I search 12 crystals of space group Pmmm for a volume per atom of 15.82 Å³, allowing 0.20 Å³. One candidate at a time, I compute the volume per atom with MACE-MPA-0 in MACE.

Below is the mean atomic mass of every candidate, known before the search.

```json
[
  {"candidate": "HfTiNbVO8", "mean atomic mass (u)": 41.5},
  {"candidate": "Ti3TaSi4", "mean atomic mass (u)": 54.6},
  {"candidate": "Fe3Ni3Si2", "mean atomic mass (u)": 50.0},
  {"candidate": "Al8CoNi7", "mean atomic mass (u)": 42.9},
  {"candidate": "W3SO12", "mean atomic mass (u)": 48.5},
  {"candidate": "Ti3NbSi2Ge2", "mean atomic mass (u)": 54.7},
  {"candidate": "Mn2Fe2Ni3Pd", "mean atomic mass (u)": 63.0},
  {"candidate": "NbV2WO8", "mean atomic mass (u)": 42.2},
  {"candidate": "NbVSi2", "mean atomic mass (u)": 50.0},
  {"candidate": "MnCdO2", "mean atomic mass (u)": 49.8},
  {"candidate": "BaMgGa4", "mean atomic mass (u)": 73.4},
  {"candidate": "FeNi2Pt3", "mean atomic mass (u)": 126.4}
]
```

Among crystals of space group Pmmm, a higher mean atomic mass has mostly gone with a larger volume per atom in earlier results, and this guides my choice.

My first choice is MnCdO2, which gives 12.69 Å³.

Since that falls short, I pick BaMgGa4, with the higher mean atomic mass of 73.4 u. Its result is 25.03 Å³.

I draw a straight line through the last two results. It meets the target at a mean atomic mass near 55.8 u, so I take Ti3NbSi2Ge2, with 54.7 u, and get 15.81 Å³.

This crystal is the answer, and I need no further candidates.